# Target Debye temperature: a search among crystals that contain strontium

This workflow searches 9 crystals that contain strontium for a Debye temperature of 350.4 K, accepting results within 7.0 K. Each candidate is calculated in turn with PBEsol in VASP. The mean atomic mass of each candidate is already known and is listed below.

```
candidate  structure  mean atomic mass (u)
BaSr3Sb2O       I4mm                  94.2
SrSi2         P4_332                  47.9
Sr6HfO8        Fm-3m                  55.5
SrSc2TiO6       Imm2                  32.1
SrGe2      CdI2 type                  77.6
SrHCl       P6_3/mmc                  41.4
Sr2SeS        P4/mmm                  71.6
Sr2Bi         I4/mmm                 128.1
SrO         P6_3/mmc                  51.8
```

In earlier results for crystals that contain strontium, crystals whose mean atomic mass is higher mostly have a Debye temperature that is lower. This trend steers the search. The calculation for SrO, the first candidate, yields a Debye temperature of 302.4 K. Since the value is too low, SrSc2TiO6 is tried next because of its lower mean atomic mass of 32.1 u. Its result is 496.1 K. The last two results, joined by a straight line, indicate a mean atomic mass of around 46.9 u. The closest candidate still available is SrSi2 (47.9 u). Its result is 353.7 K. As this falls within the tolerance, the search ends with this crystal after three runs.